Here is the question. At which strain along [111] under uniaxial stress does the volume per atom of Rb2MnAgF6 (Fm-3m) reach 15.714 Å³, within 0.008 Å³? We answer it with PBEsol calculations in Quantum ESPRESSO 7.5. There are runs at -1.6, -0.8, 0, +0.8 and +1.6 %. Those are the only settings we can use.

The search begins at +0.8 %, which gives 15.794 Å³. The value came out too high. What we know is that stretching a crystal usually gives it more volume. So 0 % is the sensible next step. It gives 15.764 Å³.

Draw a straight line through the last two runs. It hits the target at about -1.33 %. The nearest setting we can use is -1.6 %, and it gives 15.697 Å³. Between -1.6 % and 0 % the value crosses the target. We try -0.8 % in that range and get 15.736 Å³. The search ends without a match. The results for -1.6 % and -0.8 % lie on either side of 15.714 Å³. These settings are neighbours, and neither is within the tolerance. -1.6 % is closest, with 15.697 Å³. Between them, a straight line crosses the target at about -1.25 %.